We search 11 crystals of two elements for a maximum atomic spin moment of 1.870 μB within 0.100 μB, calculating each candidate separately with r2SCAN in the unnamed plane-wave code. Each candidate already has a volume per atom from earlier calculations. The table collects these values.

| candidate | volume per atom (Å³) |
|---|---|
| FePd3 (P4/mmm) | 14.39 |
| FeMo (CsCl type) | 13.74 |
| FePt3 (P4/mmm) | 14.64 |
| CoCu (CsCl type) | 11.16 |
| MnGa4 (Im-3m) | 17.07 |
| FeCo (CsCl type) | 11.43 |
| TiCu2 (Cmcm) | 13.25 |
| VO2 (Pnma) | 10.55 |
| CoAg (R-3m) | 14.36 |
| FeMo (P4/nmm) | 13.83 |
| CrBr2 (rutile) | 28.33 |

For crystals of two elements, earlier results link a larger volume per atom to a larger maximum atomic spin moment in most cases, and the choice of the next candidate follows this trend.

We start with FeCo, whose maximum atomic spin moment comes out as 3.096 μB. To bring the value down, the next candidate is VO2, with a smaller volume per atom of 10.55 Å³. It gives 0.848 μB. Too low, so we choose CoCu, whose volume per atom is larger at 11.16 Å³. Its result is 1.875 μB. With this result inside the tolerance, the search is complete.